Calculations with PBEsol in VASP were used to locate the share of Zr replaced by V at which the mean nearest-neighbour distance of ZrB2 (P6/mmm) came to 1.9916 Å, within 0.0070 Å. Only the settings 0, 33.3, 66.7 and 100 % were available for the calculations.

The search began at 66.7 %, which gave 1.9461 Å. With the value below the target and only one run available, the direction was unknown. A second run at 33.3 % gave 1.9915 Å. The result was accordingly accepted as matching the target of 1.9916 Å, and the search was stopped.